At which thickness of a hydrogen-capped film with (0001) faces does the electron affinity of Si (P6_3/mmc) reach 3.92 eV, within 0.01 eV? I answer this with PBEsol calculations in Quantum ESPRESSO. I took the structures from an earlier relaxation with PBE. Only the following settings can be used for a run: 9.5, 12.7, 15.9 and 19.1 Å.

At 9.5 Å, the first calculation yields 3.80 eV. Because the first run, at the end of the range, gave a value that was too low, I could only move in one direction. I chose 12.7 Å and obtained 3.88 eV.

That moved toward the target without reaching it. I continue in the same direction to 19.1 Å and get 3.94 eV. The target is between what 12.7 Å and 19.1 Å gave, so I go to 15.9 Å in between and get 3.92 eV. The value is within the tolerance, which completes the search in four runs.